**Search over biaxial strain in the (001) plane for a given volume per atom of AlGa3P4 (P-43m)**

Which biaxial strain in the (001) plane brings the volume per atom of AlGa3P4 (P-43m) to 20.6 Å³, within 0.1 Å³? Calculations with PET-OMAD-S, done in UPET 0.3.1, settle this. The available settings are -3, -1.5, 0, +1.5 and +3 %. No other setting can be run.

Run 1 is at +3 %. It gives 20.8 Å³. The value so far is too high. Since stretching a crystal usually gives it more volume, the next setting is 0 %. It gives 20.2 Å³.

The last two runs define a straight line. It meets the target near +2.0 %. The closest setting is +1.5 %, which gives 20.5 Å³. The target 20.6 Å³ is met within the tolerance. The search ends here.